To find the strain along [11-20] under uniaxial stress at which HgSnSe3 (P3m1) has a density of 7.303 g/cm³ (within 0.004 g/cm³), I ran a series of PBE+D3(BJ) calculations with VASP. Keep in mind that the available settings are limited to 0, +1.2, +2.4 and +3.6 %.

The search begins at 0 %, which gives 7.331 g/cm³. The value so far is too high, and since stretching a crystal usually lowers its density, the next setting to try is +2.4 %, which gives 7.270 g/cm³. Following a linear estimate based on the last two runs, the target lies near +1.1 %. The nearest available choice, +1.2 %, gives 7.304 g/cm³. That is within the tolerance of the target, so the search stops here.